At which biaxial strain in the (001) plane does the strain normal to the plane of Si2Ge3Sn (I-4m2) reach -0.97 %, within 0.20 %? This question is answered by calculations with PBE in CP2K. Calculations can be carried out only at the following settings: -3, -1.5, +1.5 and +3 %.

A first calculation is made at -3 %. The result is 2.21 %. It is known that a crystal that is stretched in a plane usually gets thinner across it. With the present value too high, the search therefore continues with -1.5 %, and the result is 1.11 %.

From the last two runs, a linear estimate gives about +1.3 %. The next run is made at +1.5 %, the setting closest to it, with the result -1.11 %. This agrees with the target of -0.97 % within the tolerance, which concludes the search after three runs.